### Determination of the biaxial strain in the plane normal to [001] required for a target pressure in Mg2Ge (antifluorite)

The biaxial strain in the plane normal to [001] at which the pressure of Mg2Ge (antifluorite) reaches 1.9 GPa, within 0.2 GPa, was determined from LDA calculations performed with the unnamed plane-wave code. The search is limited to the values -2.5, -2, -1.5, -1, -0.5, +0.5, +2.5 and +3 %, at which calculations can be performed.

The first calculation, performed at -2.5 %, yielded 2.4 GPa. The value obtained so far was too high. Since stretching a crystal lowers the pressure in it, the search moved to -1.5 %, which gave 1.4 GPa.

A linear estimate based on the last two results places the target near -2.00 %. The closest available setting is -2 %, at which 1.9 GPa was obtained. With this value, the target is reproduced within the tolerance, and the search was terminated.